## Screening of crystals that contain tellurium for a wanted formation energy

To identify which of 10 crystals that contain tellurium reaches a formation energy of -0.762 eV/atom, within 0.020 eV/atom, the candidates are calculated in turn with HSE06 in VASP 6.6.1. For every candidate, the mean atomic mass is already available, as listed below.

```
candidate,structure,mean atomic mass (u)
NbAu3Te3Se,R3m,143.20
MgZn2Al3Sb3Te3,Cm,82.01
KGaTe2,I-42d,91.01
CdAg2SiTe4,I-4,108.33
Mg2AlCuTe4,I-42m,81.19
CdPb4Te5,C2/m,157.92
SrCa2Te3,C2/m,91.76
AlAgTe2,P3m1,97.51
Ag2HgSiTe2SeO,Cm,99.32
Sn2Te5,C2/m,125.06
```

The choice is guided by earlier results for crystals that contain tellurium, in which those with a higher mean atomic mass mostly have a higher formation energy.

1. The search starts with CdAg2SiTe4, giving -0.285 eV/atom.
2. This is too high, so a crystal with a lower mean atomic mass is taken next: MgZn2Al3Sb3Te3, with 82.01 u. It gives -0.497 eV/atom.
3. Since the target has been exceeded, Mg2AlCuTe4 is chosen for its lower mean atomic mass of 81.19 u, and it gives -0.756 eV/atom.

The target value of -0.762 eV/atom is reached with this crystal, after three runs in total.